### Finding the biaxial strain in the (100) plane that gives LiBiO2 (P4mm) a target volume per atom

At which biaxial strain in the (100) plane does the volume per atom of LiBiO2 (P4mm) reach 14.75 Å³, within 0.02 Å³? Calculations with MACE-MPA-0+D3(BJ) in MACE 0.3.16 answer this. Calculations are available only at the following settings: 0, +1.5, +3 and +4.5 %.

The first run, at 0 %, gives 14.37 Å³. So far the result is too low. It is known that stretching a crystal usually gives it more volume. The search therefore continues with +1.5 % and obtains 14.52 Å³. A straight line through the last two runs reaches the target at about +3.8 %. The nearest available setting is +4.5 %, which gives 14.75 Å³. The result is close enough to the target of 14.75 Å³, and the search stops here.